Finding the biaxial strain in the (10-10) plane at which ZnS (P6_3mc) reaches a target minimum direct gap

Using VASP at the PBEsol level, I search for the biaxial strain in the (10-10) plane that brings the minimum direct gap of ZnS (P6_3mc) to 1.89 eV, with a tolerance of 0.01 eV. The settings available to me were -2, -1, 0, +1 and +2 %, and I have no results in between.

At -1 %, the first calculation yields 2.14 eV.

The value lies above the target. With only one point I cannot tell the direction, so I try 0 % next and obtain 2.12 eV.

Moving on in the same direction to +2 %, since the last step fell short, I find 1.89 eV.

This is close enough to 1.89 eV to meet the tolerance, and I stopped there.